# Search among crystals of space group C2/m that contain lead for a target longitudinal speed of sound

Calculations with PET-OMat-S in UPET 0.3.1 are made for one candidate after another, to find which of 17 crystals of space group C2/m that contain lead has a longitudinal speed of sound of 3.52 km/s within 0.06 km/s.

The mean nearest-neighbour distance of every candidate is known from previous calculations and is tabulated as follows.

```json
[
  {"candidate": "Cr2PbAs2H2O10", "mean nearest-neighbour distance (Å)": 1.6316},
  {"candidate": "Ge3Pb", "mean nearest-neighbour distance (Å)": 2.5738},
  {"candidate": "Pb5TeS4", "mean nearest-neighbour distance (Å)": 2.9954},
  {"candidate": "Mg3Sn2PbSe6", "mean nearest-neighbour distance (Å)": 2.8465},
  {"candidate": "Ni2PbAs2H2O10", "mean nearest-neighbour distance (Å)": 1.6201},
  {"candidate": "TaFePb2O6", "mean nearest-neighbour distance (Å)": 2.1338},
  {"candidate": "Pb6SeS5", "mean nearest-neighbour distance (Å)": 2.9974},
  {"candidate": "Sn2Pb3Se2S3", "mean nearest-neighbour distance (Å)": 2.9508},
  {"candidate": "Pb7Te2S5", "mean nearest-neighbour distance (Å)": 3.0141},
  {"candidate": "CdPbS2", "mean nearest-neighbour distance (Å)": 2.7337},
  {"candidate": "Cd5PbS6", "mean nearest-neighbour distance (Å)": 2.7051},
  {"candidate": "CdPb5S6", "mean nearest-neighbour distance (Å)": 2.8637},
  {"candidate": "Ag2GePbS4", "mean nearest-neighbour distance (Å)": 2.6694},
  {"candidate": "Pb2SeS", "mean nearest-neighbour distance (Å)": 3.0354},
  {"candidate": "Co2PbAs2H2O10", "mean nearest-neighbour distance (Å)": 1.6230},
  {"candidate": "Na2GePbS4", "mean nearest-neighbour distance (Å)": 2.6209},
  {"candidate": "TaPb2BiS6", "mean nearest-neighbour distance (Å)": 2.5776}
]
```

Within crystals of space group C2/m that contain lead, earlier data show that crystals with a larger mean nearest-neighbour distance mostly have a lower longitudinal speed of sound. This is used to direct the search.

For the first candidate, Co2PbAs2H2O10, the longitudinal speed of sound is found to be 4.76 km/s. As the value is above the target, Na2GePbS4 is tried next, having a larger mean nearest-neighbour distance (2.6209 Å). It yields 3.44 km/s. A straight line through the last two results puts the target at a mean nearest-neighbour distance of about 2.5604 Å. Of the candidates left, Ge3Pb comes nearest (2.5738 Å), and it gives 3.52 km/s. This crystal is the one sought, and the search ends here.